The aim is to find, among 11 crystals that contain zirconium, a crystal whose Young's modulus is 128 GPa to within 10 GPa. Candidates were calculated one after another using PET-OMAD-S in UPET.

Earlier calculations provide the formation energy for every candidate, as given in the following table.

| candidate | structure | formation energy (eV/atom) |
|---|---|---|
| ZrHf2CN2 | Imm2 | -1.695 |
| Zr3Al | Pm-3n | -0.261 |
| Zr3Hf3WN7 | I4mm | -1.659 |
| ZrTiSi2 | Pmmm | -0.600 |
| Zr3HfC2N2 | Cm | -1.526 |
| ZrTa3C4 | C2/m | -0.795 |
| ZrHf3 | Imm2 | -0.001 |
| Zr2HfTiSi3Ge | Pm | -0.897 |
| Zr4AlIn | P-6m2 | -0.326 |
| ZrHf4NbC2N4 | Amm2 | -1.564 |
| ZrSi4GeN8 | R3m | -0.890 |

Among crystals that contain zirconium, a higher formation energy has in earlier results mostly gone together with a lower Young's modulus, and the search makes use of this. The value obtained for Zr3Hf3WN7, the starting candidate, is 328 GPa. As the result exceeds the target, the search moves to a higher formation energy. The next candidate, ZrTa3C4 (-0.795 eV/atom), yields 396 GPa. Contrary to the rule of thumb, the result for ZrTa3C4 moved away from the target, so the formation energy is evidently not the only factor. The search continues. To lower the result, a candidate with a higher formation energy is needed. ZrHf3, at -0.001 eV/atom, gives 110 GPa. As the result falls short of the target, the search moves to a lower formation energy. The next candidate, Zr3Al (-0.261 eV/atom), yields 102 GPa. With Zr3Al, the result departed from the target despite the rule of thumb. Other factors besides the formation energy evidently play a part, and the search goes on. To raise the result, a candidate with a lower formation energy is needed. Zr4AlIn, at -0.326 eV/atom, gives 119 GPa. The result falls within the tolerance, so this crystal is the one that was looked for, and the search ends after five runs.